## Share of Pb replaced by Sn as a control on the volume per atom of CdPb3Te3Se (Pmmm)

The question here concerns CdPb3Te3Se (Pmmm): for what share of Pb replaced by Sn is its volume per atom equal to 29.4 Å³, within 0.1 Å³? I address it with PBEsol, as implemented in VASP 6.6.1. Calculations are available only at the following settings: 0, 16.7, 66.7, 83.3 and 100 %.

The run at 0 %, with which I began, gives 30.5 Å³. I began at one end of the range of settings, and the result there was too high. All remaining candidates lie on the opposite side, so the second run uses 16.7 %. It gives 30.3 Å³. That step was in the right direction but too short. The next run, further on at 66.7 %, gives 29.4 Å³. This meets the target of 29.4 Å³: at 66.7 %, the value is 29.4 Å³. The search took three runs.